The search covers 11 crystals that contain germanium. Target: a band gap of 4.0 eV, tolerance 0.2 eV. Each candidate is calculated separately with LAK in VASP. Before these calculations, all structures had been relaxed with PBEsol.

The mean atomic mass of each candidate is already known and is listed below.

| candidate | mean atomic mass (u) |
|---|---|
| SiGe2 (Imm2) | 57.78 |
| Cs2Ge2I3Br3 (Cm) | 103.15 |
| Si6GeSn4C (Pc) | 60.67 |
| GeCO4 (Cc) | 24.77 |
| Si2Ge4SnPb (Fmm2) | 84.07 |
| GeSn3O8 (C2/m) | 46.40 |
| Pd3PtSi2Ge2 (Pm) | 89.47 |
| Si3Ge2Sn (P3m1) | 58.04 |
| SiGeO4 (Cmmm) | 27.45 |
| ZrSi5Ge4C2 (Pm) | 45.52 |
| Si3Ge3N8 (R3) | 29.59 |

The choice of candidate follows a trend seen in earlier results for crystals that contain germanium. There, a higher mean atomic mass mostly comes with a smaller band gap.

1. Starting with SiGe2, the calculated band gap is 1.1 eV.
2. The last value is too low. Moving to a lower mean atomic mass, the next candidate is GeCO4, with 24.77 u. It gives 5.1 eV.
3. From a straight line through the two latest results, the target corresponds to a mean atomic mass of about 33.85 u. The next candidate is Si3Ge3N8, at 29.59 u, with a result of 4.0 eV.

This crystal is the one sought. The search is complete.